This study searches 12 crystals of space group P4/mmm for a density of states near the Fermi level of 0.369 states/eV per atom within 0.040 states/eV per atom. Each candidate is evaluated in turn with HSE06 as implemented in the unnamed plane-wave code. Earlier calculations provide the mean nearest-neighbour distance for every candidate, as summarised in the following table.

```
candidate  mean nearest-neighbour distance (Å)
NiAu2Sn                                  2.789
Pt3Ir                                    2.719
CaYFe2O5                                 2.091
NbCo2Rh                                  2.601
Ti2CuMo                                  2.685
KSrNb2O6                                 2.162
SrYFe2O5                                 2.105
La2CuAg                                  3.231
BaYFe2O5                                 2.127
CdSnS2                                   2.812
Ti3Ru2W                                  2.664
PtRh                                     2.720
```

In the case of crystals of space group P4/mmm, earlier work shows that a larger mean nearest-neighbour distance is largely associated with a higher density of states near the Fermi level, and the search is steered accordingly.

We begin with KSrNb2O6, for which the density of states near the Fermi level is 0.156 states/eV per atom.

As this falls short of the target, a crystal with a larger mean nearest-neighbour distance is chosen next: NbCo2Rh, with 2.601 Å, which gives 0.368 states/eV per atom.

This crystal thus satisfies the target, and the search ends after two runs in total.